Which biaxial strain in the (001) plane gives RbOs2O6 (Fd-3m) a mean nearest-neighbour distance of 2.068 Å, within 0.001 Å? Calculations with MACE-MPA-0 in MACE will tell us. Our options for the calculation are -2.25, -1.5, -0.75 and 0 %. Any answer has to be one of these.

Starting with -2.25 %, the result is 2.044 Å. Here is the reasoning. The value is too low, and stretching a crystal usually moves its atoms apart. Following that, we pick -0.75 % and get 2.060 Å.

If the change were linear, the target would be at about 0.00 %. Nearest to that is 0 %, and the run there gives 2.068 Å. Here the result is inside the tolerance, and the search is done after three runs.